At which share of As replaced by N does the shear modulus of BAs (zinc blende) reach 190.86 GPa? We allow a tolerance of 10.00 GPa and find the answer with LDA calculations in CP2K 2026.2. Only the following settings are open to us for calculations: 0, 25, 50, 75 and 100 %. Any answer must come from one of these.

We begin at 100 %. This first run gives 405.29 GPa. A value that is too high at an extreme setting narrows the search a good deal: only the settings on one side are left. Following this, we move on to 50 %. The calculation gives 189.86 GPa. We have reached 190.86 GPa within the tolerance, and the search ends here. Interpolating between our results, we find that the value would be exactly 190.86 GPa at about 50.2 %.